**The band gap of crystals of space group Cm and the search for a wanted value**

Among 12 crystals of space group Cm, we look for one whose band gap comes to 2.421 eV within 0.080 eV, calculating the band gap with PBE in GPAW for one candidate after another.

For each of the candidates, the formation energy has been determined in previous calculations. The values are as follows.

```
candidate	formation energy (eV/atom)
Y3Sc2InN6	-1.3905
Al2InAsP2	-0.4541
Zn5Cd3Se3S5	-0.7040
Mg10Al3Cd	-0.0081
Si3Ge3Sn2C2	0.3508
Cs4Sb3As3	-0.4211
Mg2SiSnO6	-2.2026
Cd2Hg2Te3Se	-0.3463
TiSiN2O	-1.6353
Ta2Nb4AsP5	-0.9560
BaSrAl7Ga	-0.2681
CdPbSeS	-0.5105
```

Earlier results for crystals of space group Cm show that those with a higher formation energy mostly have a smaller band gap. This guides the choice among the candidates.

For the first candidate, Mg10Al3Cd, the band gap is found to be 0.000 eV.

This is too low, so a crystal with a lower formation energy comes next: Mg2SiSnO6, whose formation energy is −2.2026 eV/atom. It gives 2.448 eV.

With this value inside the tolerance, the crystal in question has been found.